The question was at which biaxial strain in the (010) plane the volume per atom of TiTaSi3Ge (C222) would be 13.7 Å³, with a tolerance of 0.1 Å³. It was answered by runs with r2SCAN in GPAW. Calculations could be carried out only at -4.5, -3, -1.5 and 0 %.

At 0 %, the starting point, the result was 14.7 Å³.

−3 % was tried next and gave 14.0 Å³. It had been chosen because the value was too high and because stretching a crystal usually gives it more volume.

A linear estimate from the last two runs gave about −4.3 %, and the calculation was therefore made at −4.5 %, the nearest setting, yielding 13.7 Å³.

This met the tolerance, and the search stopped after three runs.